The aim is to find the pressure at which the volume per atom of Rb2KNb3O9 (P3m1) reaches 12.79 Å³, within 0.05 Å³. This is determined with PBEsol calculations in VASP. Runs are available at 0, 3, 6 and 12 GPa and at no intermediate or further settings.

A first run at 0 GPa results in 13.21 Å³. The result so far is too high. Since pressure lowers the volume per atom, the next run used 3 GPa, which gave 12.90 Å³. Continuing in the same direction to 6 GPa gives 12.65 Å³, as the previous step was too short. Since 3 GPa and 6 GPa are neighbours and their results bracket 12.79 Å³ without either falling within the tolerance, no setting satisfies the search. The nearest result, 12.90 Å³, belongs to 3 GPa. By linear interpolation the target would be reached at about 4.3 GPa.

The runs described above are listed in the following table in order of execution.

```
pressure (GPa)  volume per atom (Å³)
0                              13.21
3                              12.90
6                              12.65
```